We have 14 crystals that contain antimony. We want one with a maximum zone-centre phonon frequency without LO shift of 460 cm⁻¹, give or take 30 cm⁻¹. Each candidate is calculated separately with GFN1-xTB in tblite. We start from what earlier calculations give us. That is the mean nearest-neighbour distance of every candidate, listed below.

| candidate | structure | mean nearest-neighbour distance (Å) |
|---|---|---|
| Al3GaSbAs3 | R3m | 2.444 |
| Al6GaSbAs6 | Cm | 2.423 |
| In4SbAsP2 | P-42m | 2.623 |
| Al2Ga2SbAs3 | Cm | 2.462 |
| Al6SbAsP4 | Pm | 2.387 |
| B6SbN5 | Cm | 1.612 |
| Al4SbAsP2 | Pmm2 | 2.399 |
| Ga2In2SbN3 | P3m1 | 2.165 |
| B3SbN4 | Pmm2 | 1.459 |
| Al6SbAsP4 | C222 | 2.398 |
| In5SbAs4 | R3m | 2.651 |
| AlGa7Sb2As6 | R3 | 2.484 |
| Al6SbAs3P2 | P3m1 | 2.401 |
| In6SbAs2P3 | P31m | 2.606 |

Among crystals that contain antimony, earlier results link the two properties. A larger mean nearest-neighbour distance mostly comes with a lower maximum zone-centre phonon frequency without LO shift. That guides the next choice.

We start with Al3GaSbAs3. The result is 396 cm⁻¹. Too low. We move to Al6SbAsP4 (Pm), whose mean nearest-neighbour distance is smaller at 2.387 Å. That gives 424 cm⁻¹. We fell short. So we pick Ga2In2SbN3, which has a smaller mean nearest-neighbour distance of 2.165 Å. The result is 464 cm⁻¹. This meets 460 cm⁻¹ within the tolerance. So the search has found its crystal.